Which of 11 crystals that contain magnesium has an elastic constant C13 of 37.58 GPa, within 3.00 GPa? We answer this by calculating candidates one by one with MACE-MPA-0 in MACE. We begin from the formation energy of each candidate, known from earlier calculations and shown in the table below.

| candidate | structure | formation energy (eV/atom) |
|---|---|---|
| Mg3Zn2CdSe6 | P31m | -0.97 |
| Li4MgRh2Pb | R3m | -0.28 |
| Mg5TeS4 | R-3m | -1.26 |
| MgHfO3 | P4/mbm | -3.01 |
| CsMg4As2P | P4/mmm | -0.63 |
| MgZn2Cu2O5 | R3m | -1.38 |
| MgHgTeSe | P3m1 | -0.60 |
| MgGeN2 | R3m | -0.44 |
| Mg3Te2Se | I-4m2 | -1.01 |
| MgZn4CdO6 | P3m1 | -1.68 |
| SrMgCuBi2 | P3m1 | -0.33 |

Earlier results help here. Among crystals that contain magnesium, those whose formation energy is higher mostly have an elastic constant C13 that is lower, and this guides the choice.

The search opens with MgHgTeSe, whose elastic constant C13 is 22.13 GPa. That falls short, so a crystal with a lower formation energy is next. For Mg3Zn2CdSe6, with a formation energy of -0.97 eV/atom, we find 29.40 GPa. A linear estimate from the last two results suggests a formation energy near -1.39 eV/atom. The closest remaining candidate is MgZn2Cu2O5, at -1.38 eV/atom, which yields 82.64 GPa. Joining the two most recent results by a straight line, the target should lie at a formation energy of roughly -1.03 eV/atom. We therefore try Mg3Te2Se (-1.01 eV/atom) and obtain 33.76 GPa. A straight line through the last two results puts the target at a formation energy of about -1.04 eV/atom. Of the remaining candidates, Mg5TeS4 comes nearest with -1.26 eV/atom, and it gives 37.47 GPa. The result agrees with 37.58 GPa within the tolerance, so this is the crystal that was sought.